## A search over the biaxial strain in the (001) plane for a given volume per atom of NiCu4 (C2/m)

Using PET-OMAD-S in UPET, we searched for the biaxial strain in the (001) plane at which the volume per atom of NiCu4 (C2/m) equalled 10.98 Å³ within 0.03 Å³. The available settings were -3, -1.5, 0, +1.5 and +3 %, and no calculations were made between or beyond them.

A first run was made at -3 %. It gave 10.79 Å³. At this stage the value was too low. It is known that stretching a crystal usually gives it more volume. The search therefore continued with 0 %, and the result was 11.07 Å³.

The linear estimate from the last two runs was about -1.0 %. The closest setting available was -1.5 %, and it gave 10.93 Å³. Between -1.5 % and 0 % there were no further settings to try. The target, 10.98 Å³, lay between their results, and both missed it by more than the tolerance. The closest result was 10.93 Å³, from -1.5 %. A linear interpolation reached the target at about -1.0 %.